Among 10 crystals that contain gallium, we look for an effective electron mass of 0.179 mₑ, with a tolerance of 0.020 mₑ. The effective electron mass is calculated with PBEsol in VASP 6.6.1, one crystal after another. The table below lists the band gap of each candidate, taken from earlier calculations.

```
candidate      structure  band gap (eV)
AlGaH6              Imma           1.00
AlGaCu2O4           P312           1.46
Al2GaIn3As4P2         Pm           0.39
Ga5As4P             Imm2           0.66
Li2AlGaO4         Pmn2_1           3.75
GaP             wurtzite           1.30
LiGaTeS              R3m           1.41
GaNO4                I-4           4.24
AlGa5As6            P31m           0.58
Al2Ga3InAs4P2         Pm           0.86
```

Earlier work on crystals that contain gallium shows that their effective electron masses mostly grow with their band gaps, so the band gap of a candidate is a fair guide to its effective electron mass. The first candidate is Al2GaIn3As4P2, and its effective electron mass comes out as 0.047 mₑ. Since the value is too low, we move to GaP, which has a larger band gap (1.30 eV). The result is 0.176 mₑ. So this is the crystal that matches the target of 0.179 mₑ, and the search ends.